Calculations with PBE in Quantum ESPRESSO are performed on one candidate at a time to find which of 10 crystals of space group Cm has a formation energy of −0.8029 eV/atom, within 0.0600 eV/atom. Earlier calculations provide the volume per atom for each candidate, as summarized below.

```
candidate      volume per atom (Å³)
Zn4CdO5                      13.117
InAlSb2                      25.984
HfTi5CN5                     10.097
MgCuO2                       12.055
Ba4Zn2Bi2AsP                 34.284
AlGa5P6                      20.836
La4Lu2ScAlO12                14.352
Ga5InSb3As3                  27.732
ScInN2                       15.190
CuAg2TeS3Cl                  23.952
```

Earlier results indicate that, within crystals of space group Cm, the formation energy mostly rises with the volume per atom: those with a larger volume per atom have a higher formation energy. The search was directed on this basis.

1. The search is begun with InAlSb2, giving 0.0433 eV/atom.
2. To lower the result, a crystal with a smaller volume per atom is selected: AlGa5P6 (20.836 Å³). Its calculation yields −0.4635 eV/atom.
3. Linear estimation based on the previous two results points to a volume per atom of about 17.388 Å³. Accordingly, ScInN2, with 15.190 Å³, is calculated next, giving −0.7899 eV/atom.

The target of −0.8029 eV/atom is reached within the tolerance, and the search was completed after three runs with this crystal.